From a set of 9 films that contain nitrogen, a crystal with an ionisation energy of 3.42 eV (tolerance 0.07 eV) is sought. The calculations are carried out with PBE in Quantum ESPRESSO 7.5, for one candidate at a time.

The table below shows the mean nearest-neighbour distance of each candidate, as obtained in earlier calculations.

| candidate | crystal structure | film | mean nearest-neighbour distance (Å) |
|---|---|---|---|
| YAl3N4(100) | C2/m | 9.9 Å | 1.962 |
| YN(001) | rock salt | 4.9 Å | 2.266 |
| YSc2InN4(100) | I-4m2 | 4.7 Å | 2.184 |
| ScAlN2(11-20) | P3m1 | 10.0 Å | 1.916 |
| Sc3InN4(010) | C2/m | 8.1 Å | 2.152 |
| Ge2SiN4(010) | P2_1/m | 7.6 Å | 1.752 |
| HgGeAsN(11-20) | P3m1 | 3.9 Å | 2.014 |
| MgSiN2(100) | Pna2_1 | 8.0 Å | 1.773 |
| YAl2InN4(11-20) | P3m1 | 6.8 Å | 1.930 |

Earlier results for films that contain nitrogen show that those with a larger mean nearest-neighbour distance mostly have a lower ionisation energy. This trend guides the choice of the next candidate.

Ge2SiN4(010) is taken as the starting candidate, and its ionisation energy is found to be 5.87 eV. With the value too high, YN(001) is chosen next for its larger mean nearest-neighbour distance of 2.266 Å. The calculation returns 2.92 eV. Linear estimation from the two latest results points to a mean nearest-neighbour distance near 2.179 Å. The remaining candidate closest to this is YSc2InN4(100) (2.184 Å), for which the result is 3.58 eV. After three runs, the search is closed without a result. The rule used to select candidates, taken together with the values already computed, places the required mean nearest-neighbour distance between 2.184 Å and 2.266 Å. No untried candidate lies in this range. Of the crystals examined, YSc2InN4(100) came nearest, with 3.58 eV.